At which biaxial strain in the (001) plane does the mean nearest-neighbour distance of La5Si5I3 (C2/m) reach 2.8809 Å, within 0.0010 Å? Calculations with PET-OMat-S in UPET can answer this. Runs were possible at a fixed set of settings only. These were -3, -2, -1 and 0 %.

A first calculation at 0 % gives 2.8838 Å. The search tries −2 % next and gets 2.8721 Å. The reason for this choice is simple. The value was too high, and stretching a crystal usually moves its atoms apart.

One result is above the target and the other below, at −2 % and 0 %. A run at −1 %, in between, gives 2.8782 Å. The search ends without a match. The target of 2.8809 Å lies between the results for −1 % and 0 %, two neighbouring settings. Neither result is within the tolerance. The closest is −1 %, with 2.8782 Å. A straight line between the two results reaches the target at about −0.5 %.